Target: a density of 4.56 g/cm³ for Ga2SiO5 (Pnma), give or take 0.01 g/cm³. The setting to find is the biaxial strain in the (010) plane. Calculations are done with PBE in VASP. The available settings are -3, -2, -1 and 0 %. There are no runs at any other setting.

The first run is at −1 % and gives 4.44 g/cm³.

We know that stretching a crystal usually lowers its density. With the current value too low, that points to −3 %, and the run there gives 4.56 g/cm³.

This lies within the tolerance of the target, and the search is done.